This page records a search for the biaxial strain in the (110) plane that brings the minimum direct gap of PbTiO3 (P4mm) to 3.701 eV (tolerance 0.020 eV), using G0W0@PBE as implemented in VASP. Before these calculations, all structures were relaxed with PBEsol. Only the following settings can be computed: -2, -1, 0, +1 and +2 %.

The first run, at 0 %, gives 4.002 eV. A second run at +2 % is needed to find the direction, since the value so far is too high. It returns 4.027 eV. The last step went in the wrong direction, so the next run is made on the other side, at −1 %, giving 3.855 eV. Continuing beyond the last setting to −2 % gives 3.703 eV, as the previous step had not gone far enough. This result is close enough to the target, within the stated tolerance, and the search ends at this point.